## Target density of Sr2ZrVO6 (P4/mmm) and the biaxial strain in the (001) plane that yields it

Using the unnamed code with PBE, we locate the biaxial strain in the (001) plane at which Sr2ZrVO6 (P4/mmm) reaches a density of 5.04 g/cm³ to within 0.02 g/cm³. The available settings are limited to 0, +1.5, +3 and +4.5 %.

At 0 %, the first calculation yields 5.26 g/cm³.

So far the result is too high. From physics, stretching a crystal usually lowers its density. This points to +3 %, and the run gives 5.04 g/cm³.

The result meets the target of 5.04 g/cm³ within the tolerance, so the search stops after two runs.